On the strain along [11-20] under uniaxial stress required for a chosen volume per atom in Ti5Al2C3 (R-3m)

This search looks for the strain along [11-20] under uniaxial stress at which the volume per atom of Ti5Al2C3 (R-3m) equals 13.067 Å³, with a tolerance of 0.010 Å³. The calculations are done with PBEsol in the unnamed code. Results can be obtained at -1, 0, +1 and +2 %, but not at intermediate settings.

The first run, at 0 %, gives 12.909 Å³.
The current result is too low, and stretching a crystal usually gives it more volume. This points to +1 % as the next setting. The run there gives 12.989 Å³.
By a linear estimate from the two most recent runs, the target lies at about +2.0 %. At +2 %, the nearest available setting, the result is 13.070 Å³.
With the target at 13.067 Å³, the result falls within the tolerance. The search therefore stops.